The minimum direct gap of YScSi2O7 (C2) should come to 4.828 eV (tolerance 0.005 eV). The biaxial strain in the (001) plane is varied, and each setting is calculated with PBE in VASP 6.6.1. Calculations are limited to -1.5, -0.75, 0, +0.75 and +1.5 %.

The first setting tried is 0 %, which gives 4.820 eV. Since the value is too low and the trend is unknown, a test run follows at +0.75 %: 4.748 eV. Wrong direction. The next run goes to the other side, −0.75 %, and gives 4.844 eV. No setting meets the tolerance. The target of 4.828 eV lies between the results of −0.75 % and 0 %, which are neighbours, but neither is close enough. Closest is 0 %, at 4.820 eV. A straight line between the two results reaches the target at about −0.25 %.